## Electron affinity screening of films with (010) faces against a target value

Among 13 films with (010) faces, one is sought whose electron affinity equals 4.76 eV to within 0.08 eV. Calculations with PW91 in VASP are made for a single candidate at a time. The geometries used here are not relaxed with the same method as the properties. They come from an earlier relaxation with PBE. The band gap of each candidate is known from earlier calculations and is listed below.

```
candidate,crystal structure,film,band gap (eV)
Ta2O5(010),Cmmm,19.7 Å,0.94
Ga3AlAs4(010),Cm,10.2 Å,0.84
Pb3TeSe2(010),C2/m,20.2 Å,0.39
Ba2LaNbO6(010),C2/m,12.3 Å,2.45
TaNO(010),P2_1/c,10.1 Å,0.67
Al3SbAs2(010),Imm2,12.5 Å,0.63
Mg2ZnSi3N6(010),Cm,9.2 Å,1.38
GeSe2(010),Fdd2,16.1 Å,1.04
ZnAs(010),Pbca,11.0 Å,0.76
MgHf2O5(010),Cmcm,10.3 Å,3.55
CsPbBr3(010),Pnma,9.3 Å,3.28
Ag2O3(010),Fdd2,9.7 Å,0.19
CuBiTeSe(010),Pmc2_1,4.4 Å,0.81
```

Among films with (010) faces, a larger band gap has mostly gone with a smaller electron affinity in earlier results. This trend is used to choose which candidate to try. Starting with Ba2LaNbO6(010) gives an electron affinity of 2.55 eV. The value falls short of the target, so the next candidate should have a smaller band gap. Ag2O3(010), at 0.19 eV, gives 6.50 eV. Drawing a straight line through the two latest results gives a band gap of about 1.19 eV. GeSe2(010), with 1.04 eV, is the nearest of those remaining and gives 4.74 eV. The result is within tolerance of the target, which identifies this as the crystal sought.